For Na3Sb (P6_3/mmc), we look for the pressure that gives a minimum direct gap of 2.26 eV within 0.01 eV. Each run is a calculation with TASK in GPAW 26.7.0. All structures were first relaxed with r2SCAN, and the calculations were then performed on them. The setup permits calculations at 0, 0.5, 1 and 1.5 GPa, and no other values can be chosen.

At 0 GPa, the calculation yields 2.20 eV. An extreme setting was tried first. Its result falls short of the target, which leaves settings on one side only. Next: 1 GPa, with 2.33 eV.

A linear estimate from the last two runs places the target near 0.46 GPa. We therefore run at 0.5 GPa, the closest setting available, and obtain 2.26 eV. The result falls within the tolerance, and the search stops after three runs.